We had 11 crystals that contain oxygen and wanted one with a band gap of 1.2 eV, give or take 0.2 eV. Each candidate took its own LDA calculation in ABINIT, one after the other. What we knew going in was the mean atomic mass of each candidate, shown below.

```
candidate         structure  mean atomic mass (u)
W3MoO12                Cmmm                    52
TiO2                 P6_222                    27
CaSiO3     cubic perovskite                    23
CoAgO2             P6_3/mmc                    50
SiGeO4               Pmn2_1                    27
AlIn3O6                  R3                    47
SiGeO4                F-43m                    27
BeO               rock salt                    13
BaO             zinc blende                    77
NaTaO3               P4/mbm                    50
GeSnO4               Pmn2_1                    43
```

For crystals that contain oxygen, earlier results suggested that when the mean atomic mass was higher, the band gap was mostly smaller. That steered the choice.

Our first calculation was for W3MoO12 and gave a band gap of 0.2 eV. That was too low, so the next crystal had a lower mean atomic mass. It was GeSnO4, with 43 u, and it gave 1.2 eV. That result met the target, and we were done after two runs.